This section follows a search for the thickness of a film with (10-10) faces at which the minimum direct gap of InN (wurtzite) equals 0.165 eV within 0.020 eV, using PBE in GPAW 26.7.0. It is worth keeping in mind that the runs are limited to a fixed set of settings, namely 6.2, 9.3, 12.4 and 15.5 Å.

The first run, at 9.3 Å, gives 0.352 eV. That is too high, and a single run does not show which way to move, so a second run follows at 12.4 Å. It gives 0.228 eV. That step was not large enough, although the direction was correct. At 15.5 Å, further along, the result is 0.161 eV. The result therefore meets the target of 0.165 eV within the tolerance, and we end the search.